We want the minimum direct gap of KNbO3 (R3m) to be 5.034 eV, within 0.030 eV. The question is which strain along [11-20] under uniaxial stress gives this. Calculations with HSE06@PBE in GPAW 26.7.0 answer it. All structures were first relaxed. This was done with PBE. The runs can be done at -2.4, -1.6, -0.8 and 0 %. No other settings are possible.

We start at -1.6 %. The result is 4.816 eV. We are too low, but one run cannot show the way. The next run is at -2.4 %. It gives 4.620 eV. By a linear estimate, the target is reached at about -0.71 %. We take -0.8 %, the nearest setting. The run gives 5.025 eV. This value is close enough to the target of 5.034 eV. The search stops here.